# Tuning the density of SiGe (P6_3mc) by biaxial strain in the (11-20) plane

Calculations with PBEsol in GPAW are used to find the biaxial strain in the (11-20) plane that brings the density of SiGe (P6_3mc) to 3.993 g/cm³, within 0.010 g/cm³. Calculations can be done at -4.5, -3, -1.5 and 0 % and at no other setting.

The first value, obtained at −3 %, is 4.070 g/cm³. It is known that stretching a crystal usually lowers its density. With the current value too high, the search continues at −1.5 %, which yields 3.988 g/cm³. This is within the tolerance, and the search ends. To reach exactly 3.993 g/cm³, the setting would need to be about −1.59 %, as interpolation between runs shows.